Goal: one of 13 crystals of space group P4/mmm with a longitudinal speed of sound of 8.56 km/s, within 0.10 km/s. Candidates are calculated singly with PBEsol in the unnamed code. The mean atomic mass of all candidates is known beforehand. It is given in the following table.

| candidate | mean atomic mass (u) |
|---|---|
| HfTiC2 | 62.59 |
| CaPd5Se | 93.02 |
| TiAl5AgMo | 48.32 |
| Gd4BiSbN4 | 101.58 |
| HfTiN2 | 63.59 |
| Nb4WMo5 | 103.52 |
| TaVW2 | 149.89 |
| Ti2TaRu3 | 96.65 |
| TiIr2W | 154.04 |
| ZrSF2 | 40.32 |
| Al5Fe3 | 37.81 |
| Al2CuRu3 | 70.12 |
| FeSi2 | 37.34 |

In earlier results for crystals of space group P4/mmm, the longitudinal speed of sound mostly went down when the mean atomic mass went up. This guides the search. My first run is for Al5Fe3, and the result is 7.73 km/s. Below the target. A crystal with a lower mean atomic mass comes next, FeSi2 with 37.34 u, giving 8.58 km/s. That matches the target of 8.56 km/s within the tolerance, and I stop after two runs.